The maximum zone-centre phonon frequency without LO shift of crystals that contain zinc compared with a target value

Among 10 crystals that contain zinc, the question is which has a maximum zone-centre phonon frequency without LO shift of 386 cm⁻¹, within 9 cm⁻¹. To answer it, candidates are calculated in turn with PET-MAD-S 1.6 in UPET. Earlier calculations give the volume per atom for every candidate, as listed below.

```json
[
  {"candidate": "Y3ZnN", "structure": "Pm-3m", "volume per atom (Å³)": 21.7},
  {"candidate": "ZnPbTe2", "structure": "P-4m2", "volume per atom (Å³)": 37.1},
  {"candidate": "Zn2HgSn3P6", "structure": "P-4m2", "volume per atom (Å³)": 23.6},
  {"candidate": "ZnPb2Te3", "structure": "I-4m2", "volume per atom (Å³)": 40.0},
  {"candidate": "CaZn2BiP", "structure": "Pmmm", "volume per atom (Å³)": 23.4},
  {"candidate": "MgZnSnSe4", "structure": "I-4", "volume per atom (Å³)": 27.2},
  {"candidate": "Zn3Te2Se", "structure": "I-4m2", "volume per atom (Å³)": 26.5},
  {"candidate": "ZnGeO3", "structure": "R-3", "volume per atom (Å³)": 9.9},
  {"candidate": "CaZnCdSb2", "structure": "P3m1", "volume per atom (Å³)": 27.3},
  {"candidate": "SrZn2Ga2", "structure": "Imm2", "volume per atom (Å³)": 20.1}
]
```

For crystals that contain zinc, previous results suggest a simple guide: where the volume per atom is larger, the maximum zone-centre phonon frequency without LO shift is mostly lower. The candidates are picked with this in mind. First calculated is MgZnSnSe4, and the result is 281 cm⁻¹. The result falls short, and the next choice is Y3ZnN, whose volume per atom of 21.7 Å³ is smaller. It yields 382 cm⁻¹. The search ends with this crystal, after two runs.